# Exercise: choosing among crystals of the ReO3 type by band gap

Among 8 crystals of the ReO3 type, we seek a band gap of 5.1 eV, within 0.3 eV. Each trial is one r2SCAN calculation in GPAW.

Below, volume per atom for each candidate, taken from earlier calculations.

```
candidate  volume per atom (Å³)
WS3                        25.3
WSe3                       29.6
WO3                        13.7
AlF3                       11.8
InF3                       17.7
ScF3                       16.4
ScCl3                      30.5
YF3                        20.5
```

Guide: in earlier results for crystals of the ReO3 type, the band gap is mostly smaller where the volume per atom is larger.

The first candidate is WS3, with a band gap of 0.0 eV.

Since the value is too low, ScF3 follows, its volume per atom being smaller at 16.4 Å³. It yields 7.0 eV.

A straight line through the last two results puts the target at a volume per atom of about 18.8 Å³. Of the crystals left, InF3 comes nearest (17.7 Å³), and it gives 4.9 eV.

The search ends here: this crystal is the one sought, after three runs.